## Finding the strain along [010] under uniaxial stress that gives Pd2SiGe (Pmn2_1) the volume per atom we want

Here we're looking for the strain along [010] under uniaxial stress that gives Pd2SiGe (Pmn2_1) a volume per atom of 15.838 Å³, within 0.008 Å³. The calculations are done with PBE in GPAW. We can only run it at 0, +1, +2 and +3 %, so those are the settings to pick from.

First try: +2 %, which gives 15.895 Å³. The value so far is too high, and we know that stretching a crystal usually gives it more volume. That points us to +1 %, which gives 15.859 Å³. A straight line through the last two runs hits the target at about +0.4 %. The nearest setting we can use is 0 %, which gives 15.818 Å³. We end up between 0 % and +1 %, two adjacent settings whose results straddle 15.838 Å³. Neither is close enough. If we pick the nearer, that's 0 % at 15.818 Å³, and a straight line between the two results crosses the target at around +0.5 %.